At which strain along [100] under uniaxial stress does the volume per atom of TiGeO4 (Pmmm) come to 10.318 Å³, give or take 0.006 Å³? We answer this with PBE runs in Quantum ESPRESSO 7.5. The available settings are limited to -2, -1, 0, +1 and +2 %, and the answer must be sought among these.

Starting point 0 %, result 10.255 Å³.

+2 % is the next setting to try, since the current value is too low and stretching a crystal usually gives it more volume. It comes out at 10.315 Å³.

That matches 10.318 Å³ within the tolerance. Search finished.